I looked among 13 crystals that contain phosphorus for a density of 7.937 g/cm³, within 0.200 g/cm³. The density was calculated for one candidate after another, with LDA in VASP.

The known mean atomic mass of the candidates is as follows.

```
candidate,structure,mean atomic mass (u)
SrMn2P2,P-3m1,52
WP,zinc blende,107
Ca3SbP,Pm-3m,55
InP3,R-3m,52
Al2P3,P-4m2,29
Ga2AsP,R3m,61
LaP,CsCl type,85
BiP,rock salt,120
YNi2P2,I4/mmm,54
BaMgPF,P4/nmm,53
BP,rock salt,21
LaRu2P2,I4/mmm,81
Ni2P,P-62m,49
```

For crystals that contain phosphorus, earlier results indicate that a higher mean atomic mass mostly goes with a higher density, and I chose the candidates with this in mind.

A first run for LaP gives 8.268 g/cm³. That is too high, so I turned next to a crystal with a lower mean atomic mass: LaRu2P2, whose mean atomic mass is 81 u. It gives 7.976 g/cm³. I therefore take this crystal as the answer to the search, after two runs in total.